The aim is to determine the biaxial strain in the (0001) plane at which the volume per atom of In6PN5 (P3m1) reaches 16.701 Å³ to within 0.030 Å³. The question is addressed through calculations with PBEsol in VASP. Runs were possible at -1.6, -0.8, 0, +0.8 and +1.6 % only, and the discussion below is confined to these settings.

The search begins at 0 %, where the result is 16.878 Å³.
At -0.8 %, the calculation gives 16.712 Å³. This setting was selected because the preceding value was too high and because stretching a crystal usually gives it more volume.
The result at -0.8 %, 16.712 Å³, lies within the tolerance of the target, so that two runs suffice.